Selecting from films with (010) faces by target surface energy

Target: a surface energy of 0.59 J/m², within 0.05 J/m², among 12 films with (010) faces. Each candidate is calculated in turn using PBE in VASP.

Earlier calculations supply the mean nearest-neighbour distance for the candidates, tabulated here.

```
candidate       crystal structure    film  mean nearest-neighbour distance (Å)
Ni2PI(010)                     Cm   5.6 Å                               2.2733
W2Si3Ge(010)                 Amm2   4.6 Å                               2.5707
PdBiSb(010)                   P-1  10.9 Å                               2.7669
Ca2ZnPt(010)                 Amm2   4.2 Å                               2.7022
Ti2N2O(010)                Cmc2_1   6.1 Å                               1.8088
Sb4Te3Se3(010)               C2/m   8.3 Å                               2.6901
Al2CuAg2(010)                Immm   7.8 Å                               2.6482
PdGe(010)                    Pnma   7.1 Å                               2.4862
Sc5InN6(010)                 Cmmm  13.7 Å                               2.2176
Mg3CdO4(010)                   Cm   5.1 Å                               1.9616
Al3Ni(010)                   Pnma  11.1 Å                               2.4159
NaAlO2(010)                Pna2_1   7.1 Å                               1.8632
```

The choice is guided by earlier results for films with (010) faces: where the mean nearest-neighbour distance is larger, the surface energy is mostly lower.

First comes Al2CuAg2(010). Its surface energy is 1.06 J/m².

As the value is above the target, PdBiSb(010) is chosen next for its larger mean nearest-neighbour distance of 2.7669 Å. It yields 0.35 J/m².

A linear estimate from the last two results places the target near a mean nearest-neighbour distance of 2.7268 Å. The closest remaining candidate is Ca2ZnPt(010), at 2.7022 Å, which gives 0.61 J/m².

The result for Ca2ZnPt(010), 0.61 J/m², meets the target of 0.59 J/m².